# Searching among crystals that contain selenium for a particular density

My aim was a crystal with a density of 6.4 g/cm³, within 0.1 g/cm³, chosen from 8 crystals that contain selenium. I calculated each candidate's density in turn with PBE+rVV10L in VASP.

The table gives the mean atomic mass of each candidate, which I knew beforehand:

| candidate | mean atomic mass (u) |
|---|---|
| RuSe2 (P6_3/mmc) | 86 |
| LiInSe2 (Pna2_1) | 70 |
| HfMoSe4 (P4/mmm) | 98 |
| MoSe2 (CdI2 type) | 85 |
| Sn2TeSe (Amm2) | 111 |
| HfTiSe4 (Imma) | 90 |
| TiWTe2Se2 (P3m1) | 107 |
| TiSn2Se6 (P-3m1) | 84 |

For crystals that contain selenium, earlier results show a clear tendency: a higher mean atomic mass mostly comes with a higher density. I let this guide the choice.

1. First up is TiWTe2Se2, with a density of 7.5 g/cm³.
2. The result is above the target, so I picked HfTiSe4, whose mean atomic mass is lower at 90 u. It gives 6.3 g/cm³.

This crystal fits the target of 6.4 g/cm³, and I stopped there after two runs.